**The share of Bi replaced by Te at which NaLaMg4Bi4 (P2/m) attains a prescribed lattice parameter b**

The target is a lattice parameter b of 4.7849 Å for NaLaMg4Bi4 (P2/m), with a tolerance of 0.0020 Å. The share of Bi replaced by Te is varied between runs, each calculated with PBEsol in VASP. At settings other than 0, 6.25, 12.5 and 25 %, no runs could be done.

Starting at 0 %, one obtains 4.7670 Å. The value from the first run is too low, and that run used the extreme setting. Accordingly, the search continues on the one remaining side with 12.5 %, which gives 4.7972 Å. A straight line fitted through the two latest points meets the target near 7.4 %. The closest setting available, 6.25 %, yields 4.7840 Å. The result 4.7840 Å at 6.25 % lies within the tolerance. The search ends after three runs.